**Selecting from films that contain zinc on the basis of ionisation energy**

Here 11 films that contain zinc are searched for an ionisation energy of 6.33 eV, within 0.08 eV, with one candidate at a time calculated by r2SCAN in GPAW.

The band gap of each candidate is known from earlier calculations and is listed below.

| candidate | crystal structure | film | band gap (eV) |
|---|---|---|---|
| Zn2CdSe3(11-20) | P3m1 | 8.2 Å | 2.1 |
| HgZnTe2(11-20) | R3m | 11.1 Å | 1.3 |
| ZnF2(110) | rutile | 13.6 Å | 3.7 |
| Zn5Te4Se(010) | Cm | 8.5 Å | 2.3 |
| Sr4MgZnN4(100) | Cmmm | 10.8 Å | 0.5 |
| ZnS(110) | zinc blende | 3.9 Å | 3.3 |
| ZnSiP2(110) | I-42d | 7.6 Å | 1.2 |
| Zn2TeS(11-20) | R3m | 8.1 Å | 2.3 |
| Mg4ZnO5(100) | C2/m | 8.6 Å | 0.5 |
| ZnGa2S4(101) | I-42m | 18.6 Å | 2.3 |
| MgZn2Te3(11-20) | P3m1 | 8.7 Å | 2.5 |

The choice is guided by earlier results for films that contain zinc: in these, a larger band gap mostly comes with a higher ionisation energy.

First comes HgZnTe2(11-20), with an ionisation energy of 5.27 eV.

That is too low, so a crystal with a larger band gap comes next: Zn2CdSe3(11-20), whose band gap is 2.1 eV. It gives 5.99 eV.

Taking a straight line through the last two results, a band gap of about 2.5 eV should meet the target. This makes MgZn2Te3(11-20), at 2.5 eV, the next choice, and it gives 5.68 eV.

The result for MgZn2Te3(11-20) went the wrong way, which shows that the band gap is not the only thing that counts. The search continues from here. With the result below the target, ZnS(110) is chosen for its larger band gap of 3.3 eV. It gives 6.34 eV.

The crystal thus meets the target within the tolerance, and the search ended.